Finding the biaxial strain in the (0001) plane that gives Al2O3 (R-3c) a chosen in-plane stress

At which biaxial strain in the (0001) plane does the in-plane stress of Al2O3 (R-3c) reach -6.321 GPa, within 1.000 GPa? Calculations with rigid-ion Morse in LAMMPS answer this. Calculations are available only at -2, -1, +1 and +2 %.

A first calculation at -2 % yields -12.814 GPa.

The result so far was too low. Since more stretching needs more tensile stress, the next run used -1 %. It gave -6.183 GPa.

The value is within the tolerance of the target, so the search stopped.